Goal: a maximum zone-centre vibration frequency of 353.89 cm⁻¹ for Cr3Ag2TeS6 (P-62m), within 3.00 cm⁻¹, set by share of S replaced by Se. All runs are MACE-MPA-0 calculations in MACE. Calculations can be set up at 0, 16.7, 66.7 and 83.3 % and at no other settings.

At 0 %, the result is 400.11 cm⁻¹.

The first run already used a setting at the end of the range, and its value came out too high. That leaves only the settings on one side of it, so the next run uses 66.7 %. It gives 354.36 cm⁻¹.

The target is met within the tolerance, which ends the search.